The question here is at which strain along [1-100] under uniaxial stress the volume per atom of AlInO3 (R32) reaches 10.541 Å³, within 0.008 Å³. We answer it with calculations using PBEsol in VASP 6.6.1. Calculations are available only at the following settings: -1.5, 0, +1.5 and +3 %.

At 0 %, the first run gives 10.591 Å³. Given that the value is too high and that stretching a crystal usually gives it more volume, the appropriate next setting is -1.5 %. It yields 10.536 Å³. With this result the target of 10.541 Å³ is met, and the search ends.